## Tuning the mean nearest-neighbour distance of MoSeS (P-6m2) by biaxial strain in the (0001) plane

The aim is to find the biaxial strain in the (0001) plane that brings the mean nearest-neighbour distance of MoSeS (P-6m2) to 2.456 Å, to within 0.001 Å. Calculations use LDA in CP2K 2026.2. We can run at -2, -1, 0, +1 and +2 % only.

Starting at 0 %, the calculation yields 2.449 Å.

The value so far is too low. Since stretching a crystal usually moves its atoms apart, the next run uses +2 %, which gives 2.463 Å.

The linear estimate from the last two runs is about +1.0 %. At +1 %, the nearest setting available, the result is 2.456 Å.

Since this falls within the tolerance, no further run is needed.